The question here is at which biaxial strain in the (010) plane the minimum direct gap of MgAl2S4 (Pnma) reaches 3.873 eV, within 0.009 eV. We answer it with HSE06@PBE calculations in GPAW 26.7.0. The structures used here come from an earlier relaxation with PBEsol. The available settings are limited to 0, +0.75, +1.5 and +2.25 %.

Our first try is at +1.5 %, which gives 3.953 eV. That is too high, and a single run doesn't tell us which way to go, so a second run is made at 0 %. It gives 4.060 eV.

The last two runs, joined by a straight line, put the target at roughly +2.62 %. At +2.25 %, the closest setting to that, the result is 3.876 eV. The result is close enough to the target, so we are done after three runs.